This search concerns AlIn3N4 (P3m1): which share of Al replaced by Ga gives a mean nearest-neighbour distance of 2.0704 Å, within 0.0010 Å? Each run is a PBEsol calculation in Quantum ESPRESSO 7.5. Only the settings 0, 33.3, 66.7 and 100 % are available, so the search is limited to these values.

First setting: 0 %. Result: 2.0479 Å. The value from the first run, made at the extreme setting, is too low. With only one direction left, we take 66.7 % next. The result is 2.0561 Å. The step helped but was too small. A run further along, at 100 %, gives 2.0701 Å. The run at 100 % gives 2.0701 Å, which meets the target of 2.0704 Å. The search ends here after three runs.